The task is to find the biaxial strain in the (0001) plane at which BN (P-6m2) has a minimum direct gap of 4.0 eV, to within 0.1 eV. The minimum direct gap is calculated with rev-vdW-DF2 in VASP 6.6.1. We are restricted to runs at 0, +1.5, +3 and +4.5 %.

A first run is made at 0 %, and it gives 4.4 eV. Next comes +3 %, which gives 4.2 eV. It is chosen because the first run, made at the extreme setting, gave a value that was too high, so only settings on the opposite side are left to try. The last step went the right way but not far enough, so the next run is at +4.5 %, further on. It gives 4.0 eV. This meets the target of 4.0 eV within the tolerance, and the search ends.

Here are all the runs in the sequence in which they were done.

<table>
<tr><th>strain (%)</th><th>minimum direct gap (eV)</th></tr>
<tr><td>0</td><td>4.4</td></tr>
<tr><td>3</td><td>4.2</td></tr>
<tr><td>4.5</td><td>4.0</td></tr>
</table>